The question was at which pressure the lattice parameter a of Ba2CuTeSe6 (I4/m) reaches 6.699 Å, to within 0.003 Å. I've tried to answer it with r2SCAN calculations in VASP. The set-up only allows runs at 0, 0.5, 1 and 1.5 GPa, so I can't check any intermediate values.

To begin with I did a run at 0 GPa and got 6.751 Å. So far the value had come out too high. As pressure usually shortens the lattice parameters, the sensible next step was 0.5 GPa, and that run gave 6.734 Å.

A linear estimate from the last two points puts the target at roughly 1.53 GPa, so the next run was at 1.5 GPa, the closest available setting, giving 6.701 Å. That falls within the tolerance, so no further runs were needed.